The strain along [11-20] under uniaxial stress at which the transverse strain of AlGaPN (P3m1) attains -0.295 %, within 0.070 %, was located by means of PBE calculations in GPAW 26.7.0. Runs are available at -2.4, -1.2, +1.2 and +2.4 % and at no other settings.

The first run was performed at -1.2 % and gave 0.367 %. It is known that a crystal that is stretched in one direction usually shrinks across it. With the current value too high, the search moved to +2.4 %, where the result was -0.650 %. From a linear estimate through the last two runs, the target should be reached at roughly +1.1 %. At +1.2 %, the closest accessible setting, the value was -0.324 %. With this value inside the tolerance, the search was concluded.